A search through crystals that contain mercury for a wanted effective electron mass

The question in this part is which of 14 crystals that contain mercury has an effective electron mass of 0.11 mₑ, within 0.01 mₑ, where the effective electron mass is calculated for one candidate at a time with r2SCAN in GPAW. For each of the candidates, the minimum direct gap had already been calculated previously, and the values are listed below.

| candidate | structure | minimum direct gap (eV) |
|---|---|---|
| MgZnHgTe3 | Imm2 | 1.181 |
| CdHgS2 | R3m | 0.565 |
| Na2HgSe2 | I4/mmm | 1.788 |
| Be2Hg2SeS3 | P3m1 | 0.821 |
| Cd2HgTe2S | Imm2 | 0.511 |
| BeHgS2 | R3m | 1.228 |
| Cd4HgTe5 | I-4 | 0.830 |
| K2Hg3Ge2S8 | C2 | 2.438 |
| ZnHgSe2 | P3m1 | 0.309 |
| ZnBe5Cd3Hg3S12 | P31m | 1.238 |
| MgCdHgS3 | P3m1 | 1.202 |
| Zn5HgTe6 | P3m1 | 0.968 |
| ZnCdHgTe3 | Cm | 0.730 |
| MgCdHgTe3 | Imm2 | 1.084 |

Since earlier results for crystals that contain mercury show that a larger minimum direct gap generally comes with a larger effective electron mass, this was used as a guide in the search.

The first candidate is Zn5HgTe6, whose effective electron mass comes out as 0.09 mₑ.

This is too low, so the next candidate should have a larger minimum direct gap: MgZnHgTe3, with a minimum direct gap of 1.181 eV, which gives 0.11 mₑ.

Since this result lies within the tolerance, this crystal is the one being looked for, and the search was complete after two runs.